The aim is to find the pressure at which the volume per atom of ZrMo2 (cubic Laves) reaches 17.230 Å³, to within 0.070 Å³. The volume per atom is calculated with PBEsol in the unnamed plane-wave code. Calculations are available only at the following settings: 0, 2.5, 5 and 10 GPa.

A first calculation at 2.5 GPa gives 17.581 Å³. The next run uses 10 GPa and gives 17.011 Å³. This choice follows from the value so far being too high, since pressure lowers the volume per atom. A straight line through the last two runs reaches the target at about 7.1 GPa. The nearest available setting is 5 GPa, which gives 17.381 Å³. Between the adjacent settings 5 GPa and 10 GPa the result passes through the target of 17.230 Å³, but neither value is within the tolerance, so no setting is found. Of the two, 5 GPa comes closest, at 17.381 Å³. By linear interpolation the target corresponds to approximately 7.0 GPa.